The aim is to find the pressure at which TaV2BiO10 (Pm) has a lattice parameter b of 3.800 Å, to within 0.003 Å. Each run uses PBE in VASP. Only the settings 0, 2, 4 and 6 GPa can be computed.

Run one is made at 0 GPa and gives 3.835 Å. The current result is too high, and pressure usually shortens the lattice parameters. This points to 2 GPa as the next setting. The run there gives 3.817 Å.

A straight line through the last two runs reaches the target at about 3.9 GPa. The nearest available setting is 4 GPa, which gives 3.799 Å. The target was 3.800 Å. This result is within the tolerance, so no further run is needed.

All runs are collected in the following table, in chronological order.

```
pressure (GPa)	b (Å)
0	3.835
2	3.817
4	3.799
```